## Finding the share of Cl replaced by Br that gives MnCdCl4 (single layer) the wanted mean nearest-neighbour distance

The question here is what share of Cl replaced by Br brings the mean nearest-neighbour distance of MnCdCl4 (single layer) to 2.679 Å, to within 0.008 Å. Calculations with PET-OMat-S in UPET 0.3.1 answer it. The runs are limited to the following settings: 0, 25, 50, 75 and 100 %.

First run at 50 %: 2.650 Å. That's too low, and one run doesn't show which way to go, so the next is at 100 %. It gives 2.733 Å. The last two runs, joined by a straight line, hit the target at roughly 67 %. 75 % is the nearest setting I can use, and it gives 2.677 Å. That meets the target of 2.679 Å within the tolerance. The search is finished.